This search looks for a density of 2.342 g/cm³, within 0.090 g/cm³, among 12 crystals of space group Cmm2, calculating one candidate at a time with PBE in VASP 6.6.1.

The table lists the known mean atomic mass of each candidate.

| candidate | mean atomic mass (u) |
|---|---|
| RbCd2Br4 | 89.99 |
| P3Te | 55.13 |
| TiRuC4N4 | 25.30 |
| Ga2SeS3 | 52.43 |
| KH3 | 10.53 |
| Al4BSbP2 | 37.81 |
| In3Sb2As | 110.48 |
| SiC | 20.05 |
| TiCl2F | 34.44 |
| ZrH6 | 13.90 |
| GeAs4 | 74.46 |
| RbH3 | 22.12 |

The choice draws on earlier results for crystals of space group Cmm2: there, a higher mean atomic mass usually comes with a higher density. For SiC, the first candidate, the density comes out as 3.170 g/cm³. Too high, so the search moves to a lower mean atomic mass and takes KH3 (10.53 u), which yields 1.199 g/cm³. A linear estimate gives a mean atomic mass of about 16.05 u for the target. Among those left, ZrH6 with 13.90 u is closest, and its value is 1.723 g/cm³. After three runs, the search stops without a result. The results and the search rule place the wanted mean atomic mass between 13.90 u and 20.05 u. None of the untried candidates lies in this interval. The nearest value came from ZrH6: 1.723 g/cm³.